# Search among crystals that contain silicon for a chosen minimum direct gap

The aim is to find, among 10 crystals that contain silicon, a crystal whose minimum direct gap is 7.4 eV to within 0.2 eV. The minimum direct gap was computed with evGW0@r2SCAN in VASP, one candidate at a time. All structures were taken from an earlier relaxation with r2SCAN. The table below lists the mean atomic mass of each candidate, which is already known.

| candidate | mean atomic mass (u) |
|---|---|
| TaIrSi (half-Heusler) | 134 |
| ZrTiSi2O8 (Immm) | 27 |
| Si3SnO8 (Cmmm) | 28 |
| TiSi2C3 (P3m1) | 23 |
| Si2PN3 (P2_1) | 22 |
| Si4Ge (C2/m) | 37 |
| SiS2 (C222_1) | 31 |
| Si4Sn (C2/m) | 46 |
| SiO2 (C222_1) | 20 |
| Cu4SiGeS6 (P1) | 46 |

The choice is guided by earlier results for crystals that contain silicon: those with a higher mean atomic mass mostly have a smaller minimum direct gap. The search begins with TiSi2C3. Its minimum direct gap is 2.0 eV. Since the result is too low, we moved to a lower mean atomic mass and calculated SiO2 (20 u), obtaining 9.3 eV. Since the result is too high, we moved to a higher mean atomic mass and calculated Si2PN3 (22 u), obtaining 3.6 eV. The search did not yield a suitable crystal for the target of 7.4 eV. Based on the values obtained and the rule used to choose candidates, such a crystal should have a mean atomic mass between 20 u and 22 u. There is no untried candidate in this range. The nearest value was that of SiO2, 9.3 eV.